### Adjusting the share of Se replaced by S to set the volume per atom of AlGaIn2Se6 (R3)

We sought the share of Se replaced by S at which AlGaIn2Se6 (R3) had a volume per atom of 21.7 Å³, within 0.3 Å³, and answered the question with PET-OMat-S in UPET 0.3.1. Only the settings 0, 33.3, 50, 83.3 and 100 % were open to calculation.

A first run was made at 100 %. It gave 20.4 Å³. The opening run sat at the limit of the available settings and fell short of the target. With every remaining setting lying on one side, 50 % followed and gave 22.4 Å³. By a linear estimate through the last two points, the target lay at about 67 %. At 83.3 %, the nearest setting that could be used, the result was 21.1 Å³. Although the target of 21.7 Å³ lay between the results of the adjacent settings 50 % and 83.3 %, neither result fell within the tolerance. 83.3 % came closest, giving 21.1 Å³. Interpolating linearly between the two results, the target would have been reached at about 68 %.